### Crystals that contain platinum: locating a target maximum zone-centre phonon frequency without LO shift

We seek, among 16 crystals that contain platinum, a crystal whose maximum zone-centre phonon frequency without LO shift is 188.48 cm⁻¹ to within 7.00 cm⁻¹. Each candidate is calculated in turn using LDA in VASP 6.6.1.

Known values of the mean atomic mass for the candidates are as follows.

```
candidate	mean atomic mass (u)
LuPtBi (half-Heusler)	193
PtSe2 (CdI2 type)	118
YPtBi (half-Heusler)	164
PtSb2 (Pa-3)	146
HfPtSi (half-Heusler)	134
Pt3Pb (Cu3Au type)	198
Ga2Pt (antifluorite)	112
InPt3 (Cu3Au type)	175
InPt2As (Pmn2_1)	145
ScPt3 (Cu3Au type)	158
Pt2WMo (P4/mmm)	167
PtMo (P4/mmm)	146
ZrPtGe (half-Heusler)	120
TiPtGe (half-Heusler)	105
PdPt3Si4 (Pm)	100
Pt6SiGe2 (P-62m)	149
```

Earlier results for crystals that contain platinum show that those with a higher mean atomic mass mostly have a lower maximum zone-centre phonon frequency without LO shift. This guides the choice of the next candidate.

We begin with HfPtSi and obtain 267.55 cm⁻¹. The value exceeds the target, so the choice moves to a higher mean atomic mass. Pt2WMo (167 u) gives 227.46 cm⁻¹. This result is too high. A crystal with a higher mean atomic mass is tried next. That is InPt3, with a mean atomic mass of 175 u. It gives 191.42 cm⁻¹. This is the required crystal. The search took three runs.